Calculations with HSE06 in the unnamed plane-wave code are made for one candidate after another, to find which of 9 crystals that contain selenium has a formation energy of -0.70 eV/atom within 0.05 eV/atom.

The volume per atom of every candidate is known from previous calculations and is tabulated as follows.

```
candidate   structure  volume per atom (Å³)
SnPb4TeSe4        R3m                 29.91
Pb2TeSe          C2/m                 31.97
ZnBeTeSe        I-4m2                 22.74
ZnBeTeSe         Ima2                 22.72
Lu4SeS3         Pm-3m                 20.15
Pb2SeS         P4/mmm                 28.02
BaTiSe3          P4mm                 25.86
Lu4Se3S         Pm-3m                 21.53
Pb6Te3SeS2       Pmmm                 31.34
```

Among crystals that contain selenium, a larger volume per atom has in earlier results mostly gone with a higher formation energy. The search makes use of this.

Starting with Lu4SeS3, the result is -1.91 eV/atom. Since the result is too low, SnPb4TeSe4 is chosen next for its larger volume per atom of 29.91 Å³. The result is -0.53 eV/atom. Drawing a straight line through the two latest results gives a volume per atom of about 28.71 Å³. Pb2SeS, with 28.02 Å³, is closest among those left and yields -0.58 eV/atom. The last two results, joined by a straight line, point to a volume per atom near 23.48 Å³. The closest remaining candidate, ZnBeTeSe (I-4m2) (22.74 Å³), gives -0.67 eV/atom. This lies within the tolerance of the target, and the crystal is the one looked for. The search ends after four runs.